Among 13 crystals of space group P222_1, one with a mean nearest-neighbour distance of 1.55 Å (tolerance 0.04 Å) is wanted. Candidates are calculated singly with PBEsol in VASP. The mean atomic mass of each candidate is already known:

```
candidate   mean atomic mass (u)
BC2N                          12
MgZnCd2S4                     55
GaInAu2S4                     88
GaInAsP                       73
In4Sb2AsP                    101
Mg4HfTiSe8                    68
In2AgAuS4                     83
CaMgPb2P4                     75
HfSi2GeO8                     36
ScInCu2S4                     52
ScInAu2S4                     85
AlC2N                         16
ScInAg2S4                     63
```

The choice of candidate follows a trend seen in earlier results for crystals of space group P222_1: a higher mean atomic mass mostly comes with a larger mean nearest-neighbour distance.

First, AlC2N is calculated, giving a mean nearest-neighbour distance of 1.67 Å. Too high. The next candidate, BC2N, has a lower mean atomic mass of 12 u and gives 1.55 Å. This is the crystal the search was looking for.